# Finding the share of Ti replaced by Ta that gives TiB2 (P6/mmm) a chosen longitudinal speed of sound

We look for the share of Ti replaced by Ta at which the longitudinal speed of sound of TiB2 (P6/mmm) reaches 7.363 km/s, within 0.200 km/s, using PET-OMAD-S in UPET. Any run has to use one of 0, 33.3, 66.7 and 100 %.

We start at 0 % and obtain 11.170 km/s. Since the opening run used a limiting setting and its value was too high, only one side is left to try. Running 66.7 % next gives 7.356 km/s. The target of 7.363 km/s is thus met within the tolerance after two runs. An interpolation between runs gives about 66.6 % for exactly 7.363 km/s.